### A wanted maximum zone-centre phonon frequency without LO shift among crystals that contain hafnium

Task: among 11 crystals that contain hafnium, find one with a maximum zone-centre phonon frequency without LO shift of 624 cm⁻¹, within 20 cm⁻¹. The maximum zone-centre phonon frequency without LO shift is calculated one candidate at a time with PET-OMat-S in UPET. Known from earlier calculations, the bulk modulus values of the candidates are as follows.

| candidate | structure | bulk modulus (GPa) |
|---|---|---|
| Hf5TaN6 | P2/m | 268 |
| HfCuSn | P6_3/mmc | 110 |
| HfNiGe | P6_3mc | 141 |
| Hf2VCN2 | Imm2 | 245 |
| Hf3Ti3Al6C10 | P-3m1 | 196 |
| BaHfPCl | R3m | 41 |
| HfTiTa2O8 | Cmm2 | 207 |
| HfMoP2 | Imm2 | 170 |
| Hf2TiSi6 | C222 | 132 |
| Hf2Nb3C2N3 | C2/m | 260 |
| ZrHfN | Pm | 182 |

In earlier results on crystals that contain hafnium, bulk moduli and maximum zone-centre phonon frequencies without LO shift mostly rise together: a higher bulk modulus, a higher maximum zone-centre phonon frequency without LO shift. That guides the choice. HfCuSn comes first, with a maximum zone-centre phonon frequency without LO shift of 204 cm⁻¹. Too low. A crystal with a higher bulk modulus comes next: Hf2Nb3C2N3, at 260 GPa. It gives 621 cm⁻¹. Done in two runs: this crystal is the one that was looked for.